The aim is a crystal among 14 crystals of space group C2/m whose longitudinal speed of sound is 4.119 km/s, within 0.300 km/s. The longitudinal speed of sound is obtained with PBEsol in the unnamed plane-wave code for one candidate after another. The table lists the known mean atomic mass of every candidate.

<table>
<tr><th>candidate</th><th>mean atomic mass (u)</th></tr>
<tr><td>Al2GaInCu4O8</td><td>39</td></tr>
<tr><td>Cs3LaLu2S6</td><td>90</td></tr>
<tr><td>Ti3TaMn4</td><td>68</td></tr>
<tr><td>MoP2</td><td>53</td></tr>
<tr><td>Ca2MgHg3O6</td><td>67</td></tr>
<tr><td>Fe2Ni4Pt3</td><td>104</td></tr>
<tr><td>Cs2NaCuO2</td><td>64</td></tr>
<tr><td>Hf2Nb4C3</td><td>85</td></tr>
<tr><td>AlGa2Cu3O6</td><td>38</td></tr>
<tr><td>Sc4GaN5</td><td>32</td></tr>
<tr><td>Cs2CuAuO2</td><td>93</td></tr>
<tr><td>Sc5GaN6</td><td>32</td></tr>
<tr><td>TlCu7O4</td><td>59</td></tr>
<tr><td>ScGa4In3O12</td><td>43</td></tr>
</table>

The choice among crystals of space group C2/m is guided by earlier results. Within crystals of space group C2/m, a higher mean atomic mass mostly comes with a lower longitudinal speed of sound.

For ScGa4In3O12, the first candidate, the longitudinal speed of sound comes out as 6.822 km/s.

Too high, so the search moves to a higher mean atomic mass. Ti3TaMn4, with 68 u, gives 6.206 km/s.

This is too high, so a crystal with a higher mean atomic mass is next: Cs3LaLu2S6, at 90 u. It gives 3.876 km/s.

This crystal satisfies the target, and no further candidates are needed.